Screening crystals that contain zinc for a target longitudinal speed of sound

Among 14 crystals that contain zinc, which one has a longitudinal speed of sound equal to 4.2 km/s, to within 0.1 km/s? We answer this by calculating the longitudinal speed of sound of candidates in turn, using PBE in VASP. We start from the following table, which gives the known mean atomic mass of each candidate.

| candidate | structure | mean atomic mass (u) |
|---|---|---|
| CaMgZnN2 | P2/c | 31.6 |
| HfZnP2 | R3m | 76.5 |
| Zn2TeSe | P-4m2 | 84.3 |
| BaZnSbF | P4/nmm | 85.9 |
| Zn2SeS | P-4m2 | 60.4 |
| ZnCd2S3 | I-4m2 | 64.4 |
| ZnS | P6_3mc | 48.7 |
| Mg2Zn2TeSe3 | Fmm2 | 68.0 |
| ZnCd3Te2Se2 | P3m1 | 102.0 |
| ZnHgSe2 | P3m1 | 106.0 |
| Zn3HgSeS3 | P3m1 | 71.5 |
| ZnAlGaSe4 | I-4 | 68.3 |
| LaZnPO | P4/nmm | 62.8 |
| ZnBeTeSe | P3m1 | 70.2 |

For crystals that contain zinc, earlier results indicate that the longitudinal speed of sound is mostly lower where the mean atomic mass is higher. We let this steer the search. Take ZnCd3Te2Se2 first. Its calculated longitudinal speed of sound is 3.3 km/s. To bring the value up, we move to BaZnSbF, whose mean atomic mass of 85.9 u is lower. Its result is 3.2 km/s. The result for BaZnSbF moved away from the target, against the rule of thumb, so the mean atomic mass is not all that counts. The search goes on. To bring the value up, we move to ZnAlGaSe4, whose mean atomic mass of 68.3 u is lower. Its result is 3.9 km/s. A linear estimate from the last two results points to a mean atomic mass of roughly 60.8 u. Among those not yet tried, Zn2SeS lies nearest with 60.4 u, and we obtain 4.7 km/s. From a linear estimate, a mean atomic mass of about 65.3 u should hit the target. Of the remaining crystals, ZnCd2S3 is closest at 64.4 u, and its result is 4.4 km/s. Since the value is too high, we choose Mg2Zn2TeSe3, with a higher mean atomic mass of 68.0 u, and obtain 4.1 km/s. That matches the target of 4.2 km/s, so this crystal is the one sought.